### Adjusting shear strain between [001] and [110] to obtain a given band gap for SrS (rock salt)

At which shear strain between [001] and [110] does the band gap of SrS (rock salt) come to 2.183 eV, within 0.005 eV? I settle this with PBEsol calculations in VASP. The protocol allows runs at 0, +1.5, +3 and +4.5 % and at no other settings.

I begin with a run at 0 % and obtain 2.278 eV. Because the starting setting was already at the edge of the range and its result was too high, the search can only move in one direction. I take +3 % and obtain 2.218 eV. A straight line through the last two runs reaches the target at about +4.8 %. The nearest available setting is +4.5 %, which gives 2.185 eV. This is within the tolerance, so I stop here.

The table below lists all runs described above, in the order in which I made them.

| strain (%) | band gap (eV) |
|---|---|
| 0 | 2.278 |
| 3 | 2.218 |
| 4.5 | 2.185 |